## The density of GeSn (wurtzite) as a function of pressure

The aim of this series is to determine at which pressure the density of GeSn (wurtzite) reaches 5.672 g/cm³, within 0.007 g/cm³. Calculations with r2SCAN in the unnamed code are used to answer this. The available settings are limited to 0, 0.5, 1 and 1.5 GPa, and calculations at intermediate values are not possible.

The initial run was made at 0 GPa and produced 5.526 g/cm³. It is established that pressure raises the density. Given that the value so far is too low, the next setting to examine is 0.5 GPa, and its result is 5.576 g/cm³. On a straight-line estimate through the last two results, the target lies at about 1.46 GPa. The next run was therefore made at 1.5 GPa, the nearest possible setting, and gave 5.671 g/cm³. The search is therefore complete, having required three runs in total.